We search for the biaxial strain in its plane at which the mean nearest-neighbour distance of BiSbTe2Se (single layer) reaches 3.048 Å within 0.002 Å, computing each run with PBE in VASP 6.6.1. Runs are possible only at 0, +1, +2 and +4 %, and the search therefore stays within this set.

We begin with a run at 0 %. It gives 3.037 Å.

So far the value is too low. We know that stretching a crystal usually moves its atoms apart. The next run therefore uses +1 % and returns 3.047 Å.

This is close enough to the target of 3.048 Å, and the protocol ends after two runs.